# Screening crystals of three elements by volume per atom

Which of 12 crystals of three elements has a volume per atom of 11.0 Å³, within 0.5 Å³? The volume per atom is calculated with r2SCAN in VASP, one candidate at a time.

Already available is the mean atomic mass of every candidate, as shown below.

```
candidate	structure	mean atomic mass (u)
Zr3TiO8	P4/mmm	37
Ga4SbN3	P6_3mc	55
PtRh2Mo	Pmm2	124
ZnSiN2	Ima2	30
In2Cu3Sb	Amm2	90
Ti2Nb3Si3	P6_3/mcm	57
Hf3SnO8	P-4m2	65
Cu8Si3Ge	I4mm	55
Zr3MoC4	C2/m	52
K4I3Cl	Pm-3m	72
NaBiS2	I4_1/amd	74
In6P5N	P31m	71
```

Among crystals of three elements, a higher mean atomic mass has mostly gone with a larger volume per atom in earlier results, and the search uses this as a guide. First, Cu8Si3Ge is calculated. Its volume per atom is 12.9 Å³. Too high. Next is Zr3TiO8, whose mean atomic mass is lower at 37 u. Result: 10.6 Å³. This is the crystal the search was looking for.